The band gap should be 1.899 eV, within 0.080 eV. Candidates: 13 crystals that contain lead, calculated in turn with LDA in Quantum ESPRESSO.

Known mean nearest-neighbour distances of the candidates, from earlier calculations:

| candidate | mean nearest-neighbour distance (Å) |
|---|---|
| TaPbO3 (cubic perovskite) | 2.171 |
| NbAlPb2O6 (P4/mmm) | 2.060 |
| SiGePb2 (R3m) | 2.544 |
| PbO (wurtzite) | 2.322 |
| BaZr2PbO6 (Pmm2) | 2.163 |
| GePb5C4 (R3m) | 2.309 |
| Ba4Sn5PbO15 (P4/mmm) | 2.205 |
| Sc3GaPb (Pm-3m) | 2.671 |
| BaTi2PbO6 (Fm-3m) | 2.120 |
| MgTi2PbO6 (I4mm) | 1.919 |
| NbPbNO2 (P4/mmm) | 2.163 |
| AlCo2Pb2 (P-3m1) | 2.510 |
| PbO (P4/nmm) | 2.295 |

For crystals that contain lead, earlier results link mean nearest-neighbour distance and band gap: where the mean nearest-neighbour distance is larger, the band gap is mostly smaller. This sets the order of the search.

Starting with PbO (wurtzite): 1.568 eV.

To bring the value up, PbO (P4/nmm) is chosen for its smaller mean nearest-neighbour distance (2.295 Å). Result: 1.046 eV.

The result for PbO (P4/nmm) moved away from the target, against the rule of thumb. Mean nearest-neighbour distance is not all that counts. The search continues. To bring the value up, BaTi2PbO6 is chosen for its smaller mean nearest-neighbour distance (2.120 Å). Result: 1.820 eV.

This crystal matches the target within the tolerance, which ends the search after three runs.